Using PBEsol in VASP, we vary the biaxial strain in the (001) plane for SrS (rock salt) until its band gap comes to 2.297 eV, within 0.004 eV. Runs are possible only at the following settings: -1.5, -0.75, 0, +0.75 and +1.5 %.

Starting at 0 %, we get 2.278 eV. This is too low, and one run does not tell us which way to go. A second run at -0.75 % gives 2.238 eV.

The result moved further from the target. Going the other way, to +0.75 %, gives 2.287 eV. The last step went the right way but not far enough, so we go further, to +1.5 %. It gives 2.297 eV. At +1.5 %, the result of 2.297 eV meets the target of 2.297 eV, after four runs.